We want to know at which pressure the mean nearest-neighbour distance of LuSc2AlO6 (P-6m2) comes to 2.012 Å, give or take 0.001 Å. The calculations were done with LAK in VASP 6.6.1. I should say that runs are possible at 0, 1.5, 3 and 6 GPa and at nothing in between.

The first setting tried was 0 GPa, and it gave 2.023 Å.

Up to now the value is too high. It is known that pressure usually brings the atoms closer together. Following that, the search moves on to 3 GPa, where the result is 2.012 Å.

This result is close enough to 2.012 Å, so no further runs are needed. The search took two runs in total.